The aim here is to find the biaxial strain in the (0001) plane at which the mean nearest-neighbour distance of WMoSe4 (P-3m1) reaches 2.5331 Å, within 0.0005 Å. This is done with calculations using PBE+D3(BJ) in GPAW 26.7.0. It should be kept in mind that runs are possible only at 0, +0.5, +1 and +1.5 %.

At 0 %, the first calculation gives 2.5297 Å.

At this stage the value is too low. Since stretching a crystal usually moves its atoms apart, the search moved to +0.5 %, and the calculation there gave 2.5328 Å.

With this value inside the tolerance, the search is finished.